Goal: a minimum direct gap of 2.730 eV for Hf2SiSnO8 (Cmm2), within 0.020 eV, by varying the biaxial strain in the (010) plane. All runs use PBE in VASP 6.6.1. The available settings are -1.5, -0.75, 0, +0.75 and +1.5 %. Runs at other settings are not possible.

Run 1 at −1.5 %: 2.947 eV. The first run was made at an end of the range, and its value exceeds the target. This leaves settings on one side only, and −0.75 %, run next, gives 2.845 eV.

The linear estimate from the last two runs is about +0.10 %. The next run uses the nearest available setting, 0 %, and gives 2.728 eV. This meets the target 2.730 eV within the tolerance. The search ends here, after three runs.